Which of 11 sheets that contain iodine has a density of states near the Fermi level of 0.60 states/eV per atom within 0.02 states/eV per atom? To answer this, the density of states near the Fermi level was calculated candidate by candidate using rev-vdW-DF2 in VASP. Earlier calculations give the following values of the mean nearest-neighbour distance for the candidates.

| candidate | form | mean nearest-neighbour distance (Å) |
|---|---|---|
| FeI2 | parallel, I over a deeper I | 2.80 |
| LiFeI4 | 2 layers | 2.77 |
| FeCuI4 | 2 layers | 2.73 |
| CrPI | 2 layers | 2.50 |
| CoNiI4 | single layer | 2.66 |
| MoPI | 3 layers | 2.56 |
| TaInPI | 2 layers | 2.62 |
| CoI2 | parallel, I over I | 2.65 |
| CoNiAsI | single layer | 2.33 |
| FeCoPI | single layer | 2.24 |
| Fe2AsI | single layer | 2.50 |

Earlier results for sheets that contain iodine show that those with a larger mean nearest-neighbour distance mostly have a higher density of states near the Fermi level. This trend guided the choice of candidates.

For FeCuI4, the first candidate, the calculated density of states near the Fermi level is 1.03 states/eV per atom. The value lies above the target. CoNiAsI, whose mean nearest-neighbour distance is smaller at 2.33 Å, was calculated next and gives 0.88 states/eV per atom. This is above the target, so a crystal with a smaller mean nearest-neighbour distance was chosen next: FeCoPI, whose mean nearest-neighbour distance is 2.24 Å. It gives 0.62 states/eV per atom. With this result within the tolerance, the search is complete. It required three runs.